Using Quantum ESPRESSO with PBE, I searched for the pressure at which the volume per atom of TaSbO5 (I4mm) comes to 17.789 Å³, within 0.100 Å³. For this check, the available settings are 0, 5, 10 and 20 GPa, so the answer has to come from one of those.

First run at 20 GPa: 15.916 Å³. The value so far is too low. Since pressure lowers the volume per atom, the next run goes to 10 GPa, which gives 17.449 Å³. Right direction, not far enough yet. Going on to 0 GPa gives 18.951 Å³. Target is somewhere between 0 GPa and 10 GPa. Next run at 5 GPa: 18.176 Å³. This search ends without a match. The target, 17.789 Å³, falls between the results for the neighbouring settings 5 GPa and 10 GPa, and neither is close enough. 10 GPa comes nearest, with 17.449 Å³. A linear estimate puts the target at roughly 7.7 GPa.